# Matching a chosen Young's modulus within crystals that contain oxygen

We are looking for a crystal with a Young's modulus of 38.5 GPa, give or take 9.0 GPa, among 13 crystals that contain oxygen. Each candidate is calculated in turn with PBE, using the unnamed plane-wave code. For each candidate, the volume per atom from previous calculations is listed below.

| candidate | volume per atom (Å³) |
|---|---|
| ZrGeO4 (Cmmm) | 11.46 |
| LuScTa2O8 (C2) | 11.73 |
| Li2TaPO6 (R-3) | 9.12 |
| ScInSi2O7 (C2) | 12.11 |
| GeSnO4 (P2_1/c) | 11.11 |
| Zr4Te3SO4 (R3) | 18.11 |
| Zr2GeSnO8 (I-42m) | 11.25 |
| Mg4Ti2SiGeO12 (R3) | 10.04 |
| TaNb3O10 (Pm) | 17.88 |
| NbAlPb2O6 (I4mm) | 12.38 |
| Lu2TaNbO8 (P2) | 12.23 |
| KBa4Sb3O (I4/mcm) | 37.10 |
| Ca2Al7GaO14 (P1) | 12.93 |

For crystals that contain oxygen, earlier data show a lower Young's modulus mostly accompanying a larger volume per atom. That trend informs which candidate comes next.

1. We begin with Ca2Al7GaO14. Its Young's modulus is calculated as 116.3 GPa.
2. As the result is above the target, the next candidate should have a larger volume per atom. Zr4Te3SO4, at 18.11 Å³, comes out at 103.2 GPa.
3. Too high. Moving to a larger volume per atom, we try KBa4Sb3O (37.10 Å³), which gives 40.5 GPa.

This crystal is the one sought, and the search ends.